Searching among point defects in crystals that contain carbon for a given maximum gap near the Fermi level

Among 13 point defects in crystals that contain carbon, we look for one whose maximum gap near the Fermi level is 1.5 eV, allowing 0.1 eV. Each candidate's maximum gap near the Fermi level is calculated in turn using PBEsol in Quantum ESPRESSO 7.5.

We begin from the distances to the site's neighbours obtained in earlier calculations, shown for each candidate in the table that follows.

| candidate | crystal structure | defect | mean distance to neighbours (Å) |
|---|---|---|---|
| Mg2C3 | Pnnm | 16.7% O | 1.995 |
| CO2 | P4_12_12 | 12.5% Sb | 2.007 |
| SiC | Cmc2_1 | 25% N, −1% biaxial strain in the (10-10) plane | 1.888 |
| MgCO3 | R-3c | N-doped, cell of 30 atoms | 1.314 |
| ZnCdC2O6 | R-3 | 25% Ga | 1.765 |
| GeC | zinc blende | Al-doped, cell of 32 atoms | 2.001 |
| TiC | zinc blende | 25% N | 1.986 |
| SiCO4 | P1 | B-doped, cell of 24 atoms | 1.459 |
| C | diamond | B-doped, cell of 54 atoms | 1.582 |
| GeC3O8 | C2 | 12.5% N | 1.457 |
| TiSiC2 | P6_3mc | Hf-doped, cell of 32 atoms | 2.112 |
| Si4GeC5 | P3m1 | Al-doped, cell of 40 atoms | 1.971 |
| Si4SnC5 | P3m1 | Ga-doped, cell of 30 atoms | 2.042 |

Since earlier results for point defects in crystals that contain carbon show that a larger distance to the site's neighbours mostly comes with a smaller maximum gap near the Fermi level, we choose the next candidate with this in mind. The search starts with Al-doped Si4GeC5, for which the result is 1.1 eV. As this falls short, the next choice is SiC with 25% N, whose distance to the site's neighbours of 1.888 Å is smaller, and its result is 1.5 eV. We have therefore found the crystal in question and can stop here.